# Finding the right change in volume per atom among point defects in crystals that contain sulfur

Task: among 11 point defects in crystals that contain sulfur, find one with a change in volume per atom of 1.647 % to within 0.100 %. Candidates are calculated one after another with PBE+D3(BJ) in the unnamed code.

The table below gives the distance to the site's neighbours of each candidate, taken from earlier calculations.

\begin{tabular}{lrrr}
\hline
candidate & crystal structure & defect & mean distance to neighbours (Å) \\
\hline
Pt2TeSe2S & Pm & P-doped, cell of 24 atoms & 2.4423 \\
Mo4Te3Se2S3 & Cm & 25\% P & 2.4296 \\
TaMoS4 & P-6m2 & W-doped, +1\% biaxial strain in the (0001) plane, cell of 24 atoms & 2.4222 \\
SnSeS & P2/m & Te-doped, cell of 24 atoms & 2.8827 \\
Mo3TeSeS4 & Cm & Br-doped, cell of 45 atoms & 2.5705 \\
Ta2Mo2Te3S5 & Cm & Br-doped, cell of 24 atoms & 2.6439 \\
W2SeS3 & P3m1 & Fe-doped, +1\% biaxial strain in the (0001) plane, cell of 24 atoms & 2.3495 \\
GaS & R-3m & As-doped, +2.4\% biaxial strain in the (0001) plane, cell of 64 atoms & 2.4272 \\
TaW3Se4S4 & P3m1 & Al-doped, cell of 36 atoms & 2.5596 \\
ZrTiS4 & P-3m1 & Ga-doped, cell of 24 atoms & 2.4699 \\
SnS2 & CdI2 type & 16.7\% Ga, +1.6\% biaxial strain in the (0001) plane & 2.5053 \\
\hline
\end{tabular}

In earlier results for point defects in crystals that contain sulfur, those with a larger distance to the site's neighbours mostly showed a larger change in volume per atom. So we lean on the distance to the site's neighbours when choosing.

The first run is P-doped Pt2TeSe2S, giving -1.181 %. Below target. Next is Br-doped Ta2Mo2Te3S5, with a larger distance to the site's neighbours (2.6439 Å). Result: 1.570 %. That matches 1.647 % within the tolerance, so this is our crystal.